Runs with PBE in the unnamed code determine at which thickness of a film with (010) faces the ionisation energy of TaVO5 (P2_1/m) comes to 6.91 eV, within 0.02 eV. Calculations can be run at 3.7, 5.6, 7.5 and 9.3 Å only.

The first run, at 3.7 Å, gives 6.95 eV. Because the first run, at the end of the range, already came out too high, the search moves to the remaining side and continues with 7.5 Å: 6.68 eV. The target is enclosed by the runs at 3.7 Å and 7.5 Å. The run at 5.6 Å yields 6.91 eV. This meets the target within the tolerance. The search ends after three runs.